Which of 13 crystals of three elements reaches a band gap of 5.287 eV, within 0.200 eV? To answer this, I computed the band gap of one candidate at a time with PBE+D3(BJ) in Quantum ESPRESSO 7.5. The structures used here had been relaxed with PBE in advance.

For all candidates the mean atomic mass is available beforehand. I list it in the following table.

```
candidate	mean atomic mass (u)
SrSnO3 (Imma)	50.9
LuAuSn (half-Heusler)	163.5
SrAuBi (P6_3/mmc)	164.5
SrSnO3 (cubic perovskite)	50.9
AlB3N4 (R3m)	14.4
In5Sb4P (R3m)	109.2
Li2SO4 (P2_1/c)	15.7
Li3NO4 (Pnma)	12.4
BaZnO2 (P3_121)	58.7
GaAlP2 (R3m)	39.7
Na4Tl3Hg (P-4m2)	113.2
Al6C3N2 (R-3m)	20.5
Rb2TeBr6 (Fm-3m)	86.4
```

Earlier results for crystals of three elements show that those with a higher mean atomic mass mostly have a smaller band gap. I used this trend to guide the choice of candidates.

I began with AlB3N4 and found a band gap of 2.940 eV. With the result too low, I selected Li3NO4, which has a lower mean atomic mass of 12.4 u. It yielded 5.373 eV. This agrees with 5.287 eV within the tolerance, so no further candidates needed to be examined.